The share of Pb replaced by Mg required for a chosen lattice parameter a in PbSe (rock salt)

For PbSe (rock salt), which share of Pb replaced by Mg brings the lattice parameter a to 6.0986 Å, within 0.0300 Å? Each trial is a PBEsol calculation in VASP 6.6.1. The available settings are 0, 25, 50, 75 and 100 %. There are no runs at any other setting.

We start at 50 %. That gives 5.8486 Å. That is too low, and one run does not tell us which way to go. So a second run at 0 %: it gives 6.1037 Å. That is within the tolerance, so the search stops here. For exactly 6.0986 Å, interpolation between runs gives about 1.0 %.